Calculations with PET-OMAD-S in UPET 0.3.1 are used to find the thickness of a film with (11-20) faces for which MgZnSe2 (R3m) attains a mean nearest-neighbour distance of 2.445 Å, to within 0.001 Å. The settings considered here are restricted to 6.1, 8.2, 10.2 and 12.2 Å.

A first calculation at 10.2 Å gives 2.441 Å. Since the value is too low and the direction of change is not yet known, a second calculation is carried out at 8.2 Å, yielding 2.431 Å. Since the value departed from the target, the direction is reversed and 12.2 Å is examined, giving 2.444 Å. This lies within the tolerance, and the search was concluded after three runs.